The aim was to find which of 12 point defects in crystals that contain aluminium had a maximum gap near the Fermi level of 2.4 eV, within 0.1 eV. The maximum gap near the Fermi level was calculated for one candidate at a time with PBEsol in VASP.

Each candidate's distance to the site's neighbours, as obtained in earlier calculations, is given in the following table.

```
candidate,crystal structure,defect,mean distance to neighbours (Å)
Al2O3,C2/m,8.33% N,1.8480
AlGaO3,R-3,"Cd-doped, cell of 40 atoms",2.1959
YAlN2,R-3m,"Hg-doped, cell of 28 atoms",2.4015
ScAlIn2N4,Pm,25% O,2.1546
LaAlTe3,I-4m2,"Ba-doped, cell of 25 atoms",3.3220
AlGa2SbAs2,Pmn2_1,"P-doped, cell of 24 atoms",2.4055
AlGa2N3,Cm,25% Mg,2.0405
Al2SbAs,R3m,12.5% Si,2.4282
Al3GaB2N6,P31m,25% Hg,2.2091
AlGa5As4P2,Pmm2,"Ge-doped, cell of 24 atoms",2.4438
VAlC2,R3m,"Pb-doped, cell of 28 atoms",2.2245
Al4GaSb3P2,R3m,"As-doped, cell of 30 atoms",2.5301
```

Among point defects in crystals that contain aluminium, a larger distance to the site's neighbours had mostly gone with a smaller maximum gap near the Fermi level in earlier results. The search used this as a guide, within point defects in crystals that contain aluminium only. The first calculation, for Ba-doped LaAlTe3, returned 0.2 eV. The result lay below the target. The next candidate, Ge-doped AlGa5As4P2, had a smaller distance to the site's neighbours (2.4438 Å) and gave 0.6 eV. Below target, so the search moved to a smaller distance to the site's neighbours: Al2O3 with 8.33% N (1.8480 Å) gave 2.9 eV. Linear estimate of the distance to the site's neighbours at the target: about 1.9775 Å. Nearest remaining candidate: AlGa2N3 with 25% Mg (2.0405 Å). Result: 2.4 eV. With this result inside the tolerance, the crystal was identified and no further candidates were examined. The search used four runs.